Lattice parameter c of NiRu2SiGe2 (P3m1) as a function of pressure

The question is which pressure brings the lattice parameter c of NiRu2SiGe2 (P3m1) to 5.150 Å, within 0.006 Å. It is answered with PBEsol in VASP 6.6.1. Values are available at 0, 3, 6, 9 and 12 GPa. Other settings have no entries.

The search begins at 0 GPa, with a result of 5.168 Å.

The value so far is too high. Since pressure usually shortens the lattice parameters, the next run uses 3 GPa. It gives 5.136 Å.

There is no setting within the tolerance. The target, 5.150 Å, lies between the results for 0 GPa and 3 GPa. No other setting falls between these two. Of the two, 3 GPa is closer, with 5.136 Å. A linear estimate for the target is about 1.7 GPa.